### Finding the share of Pd replaced by Au that gives Cu2AgPd3Sn2 (Pm) the wanted formation energy

This search concerns Cu2AgPd3Sn2 (Pm). We want the share of Pd replaced by Au at which its formation energy is −0.254 eV/atom, within 0.010 eV/atom. All runs use WC in SIESTA. You can run the calculation at 0, 33.3, 66.7 and 100 %, but at no other setting.

We start at 66.7 %. The result is −0.112 eV/atom. Too high. With only one run, the direction is unknown. So we try 100 % next and get −0.033 eV/atom. A straight line through the last two runs reaches the target at about 7 %. The nearest available setting is 0 %. It gives −0.247 eV/atom. At 0 % we get −0.247 eV/atom. This meets the target of −0.254 eV/atom. It took three runs.

All runs are collected in the following table, in the order in which they were made.

| share replaced (%) | formation energy (eV/atom) |
|---|---|
| 66.7 | −0.112 |
| 100 | −0.033 |
| 0 | −0.247 |